## Picking one of the crystals that contain tantalum by its mean nearest-neighbour distance

Out of 10 crystals that contain tantalum, we wanted the one whose mean nearest-neighbour distance is 2.425 Å, give or take 0.007 Å. Each candidate was calculated in turn with r2SCAN+D3(BJ), using VASP. Before starting, we already had the mean atomic mass for all candidates, given in the following table.

```
candidate,mean atomic mass (u)
ZrHfTaNbSe8 (P2/m),98
TaW2MoSe8 (Pmm2),106
TaNbW2S8 (Pmm2),75
TaWSn2S8 (Pmm2),72
TaWTe2S2 (Cm),114
TaWTe2S2 (P-6m2),114
TaNbW2Se6S2 (Pm),98
ZrTaSe2S2 (Pm),82
TaMoS4 (C2/m),68
TaMoS4 (P-3m1),68
```

A helpful pattern from earlier work on crystals that contain tantalum is that those with a higher mean atomic mass mostly have a larger mean nearest-neighbour distance. We can use that to decide which candidate to try.

1. For the first run I took TaWTe2S2 (Cm), and the result is 2.530 Å.
2. The value is too high. Going to a lower mean atomic mass leads to TaNbW2S8 at 75 u, which gives 2.431 Å.

This crystal is the answer, since its result is within the tolerance of the target.